The search looked for a formation energy of −1.08 eV/atom, within 0.05 eV/atom, among 10 crystals that contain carbon. Each candidate was calculated in turn in the unnamed code at the r2SCAN level. Earlier calculations had given the volume per atom for each candidate, listed in the table below.

| candidate | structure | volume per atom (Å³) |
|---|---|---|
| Ta2Si3Ge3C2 | R3m | 15.9 |
| Ta2AlC | R3m | 14.3 |
| NbC | P6_3mc | 14.1 |
| Si7C3 | R3m | 13.6 |
| ZrVC2 | P4/mmm | 11.1 |
| Si8Ge3Sn2C3 | P3m1 | 18.5 |
| ZrSiSnC | P3m1 | 19.2 |
| Hf2TiC3 | Cmmm | 11.8 |
| ErZrC2 | R-3m | 14.1 |
| TaWMoC2 | R3m | 12.0 |

In earlier results for crystals that contain carbon, those with a larger volume per atom tended to have a higher formation energy. Candidates were chosen with this in mind.

1. For the first candidate, Si7C3, the result was 0.20 eV/atom.
2. The value lay above the target, so Hf2TiC3, with a smaller volume per atom (11.8 Å³), followed. It gave −1.06 eV/atom.

The search ended here, since this was the crystal that had been sought.